Matching a target elastic constant C11 within a set of crystals of space group P6_3mc that contain carbon

The aim of this numerical experiment is to find, among 11 crystals of space group P6_3mc that contain carbon, one whose elastic constant C11 is 501 GPa within 7 GPa. The elastic constant C11 is calculated with PBEsol in the unnamed code, one candidate at a time. The following table lists the volume per atom of each candidate, as known from earlier calculations.

| candidate | volume per atom (Å³) |
|---|---|
| GeSn2C | 21.79 |
| SnC | 15.92 |
| MoSiC2 | 11.48 |
| TaSiC2 | 12.17 |
| SiC | 10.33 |
| VSiC2 | 10.86 |
| TiSiC2 | 11.54 |
| TaAlMoC | 13.59 |
| ZrAlWC | 14.69 |
| ScAuC | 14.40 |
| TiMoSiC | 12.47 |

The choice of candidate follows a trend seen in earlier results for crystals of space group P6_3mc that contain carbon: where the volume per atom is larger, the elastic constant C11 is mostly lower.

We begin with MoSiC2, and the calculation gives 376 GPa.

This is too low, so the next candidate should have a smaller volume per atom. We choose SiC, whose volume per atom is 10.33 Å³, and obtain 497 GPa.

Since the value falls inside the tolerance, the search ends here with this crystal as the one sought.